**The phonon-limited resistivity at 300 K as a search criterion across crystals of three elements**

The goal is a phonon-limited resistivity at 300 K of 12.65 μΩ cm, within 1.00 μΩ cm. We test 14 crystals of three elements one by one, using r2SCAN in the unnamed plane-wave code. The table lists the Drude plasma energy of each candidate, taken from earlier calculations.

\begin{tabular}{lrr}
\hline
candidate & structure & Drude plasma energy (eV) \\
\hline
Ni3AuSn2 & P6/mmm & 4.67 \\
Hf2Al3Pd & R-3m & 3.81 \\
Mo2AsP & P-6m2 & 5.25 \\
Ti2AlMo & P4/mmm & 4.17 \\
TiAlRu2 & P4/mmm & 5.12 \\
Sc3AlO & Pm-3m & 3.72 \\
TiMoSi4 & F222 & 3.22 \\
HfNbC2 & P4/mmm & 6.20 \\
Ta2VMo3 & P4/mmm & 7.63 \\
Ta2NbMo3 & P4/mmm & 7.77 \\
Hf2InC & R-3m & 4.28 \\
TaSiC2 & P3m1 & 3.74 \\
HfNbN & P3m1 & 2.81 \\
Nb3CN2 & Amm2 & 3.49 \\
\hline
\end{tabular}

For crystals of three elements, Drude plasma energy and phonon-limited resistivity at 300 K mostly move in opposite directions in earlier results. A higher Drude plasma energy therefore suggests a lower phonon-limited resistivity at 300 K.

The search begins with Sc3AlO, which gives 31.66 μΩ cm. Too high, so a crystal with a higher Drude plasma energy is tried: Mo2AsP, at 5.25 eV, which gives 13.48 μΩ cm. It meets the target within the tolerance. The search ends after two runs.